### Control of the mean nearest-neighbour distance of Sc2GaInN4 (R3m) through the biaxial strain in the (0001) plane

We sought the biaxial strain in the (0001) plane at which the mean nearest-neighbour distance of Sc2GaInN4 (R3m) reaches 2.0515 Å, within 0.0020 Å. The mean nearest-neighbour distance was calculated with CHGNet 0.3.0 in the chgnet package. Only -3, -1.5, 0, +1.5 and +3 % are available as settings for the runs.

At 0 %, the result is 2.0626 Å. It is known that stretching a crystal usually moves its atoms apart. The result so far was too high, so the next setting was -3 %. This gave 2.0414 Å.

From a straight line through the last two results, the target lies at about -1.6 %. At -1.5 %, the closest setting, the value is 2.0511 Å. The search stops here, since the result matches 2.0515 Å within the tolerance.